The density of SnPb3S4 (P4/mmm) depends on the biaxial strain in the (110) plane. We look for the biaxial strain in the (110) plane at which it equals 6.721 g/cm³, within 0.010 g/cm³. All runs use optB88-vdW in VASP 6.6.1. Only the settings 0, +0.8, +1.6 and +2.4 % are available for the calculations.

We begin at 0 %. The result is 6.812 g/cm³. Physics helps here: stretching a crystal usually lowers its density. The current value is too high. So we move to +0.8 %. Its result is 6.714 g/cm³. This is within the tolerance. The search ends here. A finer estimate by interpolation puts exactly 6.721 g/cm³ at about +0.743 %.